## TaNb3As2P2 (Pmm2): the strain along [001] under uniaxial stress needed for a target density

Calculations with PBEsol in GPAW determine at which strain along [001] under uniaxial stress the density of TaNb3As2P2 (Pmm2) reaches 8.59 g/cm³, to within 0.01 g/cm³. No setting other than -1.2, 0, +1.2 and +2.4 % can be run.

The search starts at 0 %, which gives 8.54 g/cm³.

The value so far is too low. Since stretching a crystal usually lowers its density, the next run uses -1.2 %, which gives 8.59 g/cm³. The result lies close enough to 8.59 g/cm³, within the tolerance, and the search is complete.